### Locating the thickness of a hydrogen-capped film with (110) faces at which SiGe (zinc blende) attains a target electron affinity

The aim is to find the thickness of a hydrogen-capped film with (110) faces at which the electron affinity of SiGe (zinc blende) reaches 3.21 eV, within 0.03 eV. This is determined by a series of r2SCAN calculations in VASP. Within this study, a crystal can be evaluated at 3.9, 5.9, 7.9 and 9.8 Å only.

The first run, at 5.9 Å, gives 3.07 eV. The value is too low. Since one run alone does not indicate the direction, a further calculation is performed at 7.9 Å. It yields 3.23 eV. The target of 3.21 eV is thereby met within the tolerance, and the search stops here.